For MnZnSb2O7 (C2), the strain along [010] under uniaxial stress is changed until the transverse strain comes to 0.36 %, within 0.05 %. Method: SevenNet-0. Program: SevenNet. Runs are available only at -1.6, -0.8, +0.8 and +1.6 %.

The search starts at +0.8 %. The result is −0.25 %.

The value so far is too low. Since a crystal that is stretched in one direction usually shrinks across it, the next setting is −0.8 %. It gives 0.26 %.

The last step moved toward the target but stopped short. A run further on, at −1.6 %, gives 0.50 %.

Settings −1.6 % and −0.8 % bracket the target of 0.36 %. Both miss the tolerance. −0.8 % comes closest, with 0.26 %. The target would be reached at about −1.13 % on a straight line between them.